Which of 12 crystals that contain lanthanum has a Debye temperature of 359 K, within 10 K? Candidates are calculated one after another with r2SCAN in VASP. Earlier calculations give the volume per atom of each candidate, as listed below.

| candidate | volume per atom (Å³) |
|---|---|
| LaAl2 (cubic Laves) | 22.35 |
| KLaTi2O6 (P4/mmm) | 11.96 |
| La2PN (P4/mmm) | 23.60 |
| KLaHf2O6 (P4/mmm) | 13.70 |
| LaCd (CsCl type) | 30.30 |
| LaSbO3 (R3m) | 20.59 |
| KLaZr2O6 (P4/mmm) | 14.12 |
| LaH2 (fluorite) | 15.12 |
| LaN (wurtzite) | 21.84 |
| LaPd3 (Cu3Au type) | 18.56 |
| LaGe3 (Cu3Au type) | 21.88 |
| LaScAl4 (F-43m) | 20.35 |

In earlier results for crystals that contain lanthanum, crystals whose volume per atom is larger mostly had a lower Debye temperature. The search follows this rule within the family. Starting with KLaZr2O6 gives 560 K. Since the result exceeds the target, LaSbO3 follows, its volume per atom being larger at 20.59 Å³. The result is 213 K. From a linear estimate the target lies near a volume per atom of 17.87 Å³. Among the candidates left, LaPd3 at 18.56 Å³ is closest. It returns 275 K. On a straight line through the previous two results, the target falls at a volume per atom of about 15.81 Å³. Next is LaH2 (15.12 Å³), giving 359 K. That value meets the target of 359 K, so this crystal is the one looked for.